**Looking for the share of Zn replaced by Li that gives ZnCu (CsCl type) the wanted lattice parameter a**

Goal for ZnCu (CsCl type): find the share of Zn replaced by Li at which its lattice parameter a reaches 2.9168 Å, within 0.0005 Å. We calculate this with r2SCAN in GPAW. The available settings are limited to 0, 6.25, 12.5 and 25 %, and the answer must be sought among these.

Run 1 at 6.25 % gives 2.9249 Å.

Above target. A second run at 12.5 % should show the direction. It gives 2.9227 Å.

A straight line through the last two runs hits the target at about 29.3 %. The nearest available setting is 25 %, which gives 2.9166 Å.

That matches 2.9168 Å within the tolerance. Search finished.